We look for the strain along [11-20] under uniaxial stress that brings the volume per atom of Ti2Ga (P6_3/mmc) to 16.259 Å³, allowing a deviation of 0.010 Å³. The runs are PBE calculations carried out in Quantum ESPRESSO 7.5. Here the available settings are -1, 0, +1 and +2 %, and results exist for no others.

The first run, at 0 %, gives 16.185 Å³.

The result up to now is too low. It is known that stretching a crystal usually gives it more volume, so the setting should be changed in that sense, and we therefore try +1 %, obtaining 16.260 Å³. That is close enough to the target, and the search is complete after two runs.